Our task is to find the biaxial strain in the (001) plane for which the density of BaCaSb4 (Pm) comes to 5.59 g/cm³, allowing a deviation of 0.01 g/cm³. The calculations are done with PBE in the unnamed code. The calculations can only be run at the following settings: -0.8, 0, +0.8 and +1.6 %.

A first run at 0 % returns 5.63 g/cm³.

The result so far is too high. Since stretching a crystal usually lowers its density, the next setting should lie on the side that corrects this, so we ran +0.8 %, which gave 5.59 g/cm³. The value is within the tolerance, which completes the search after two runs.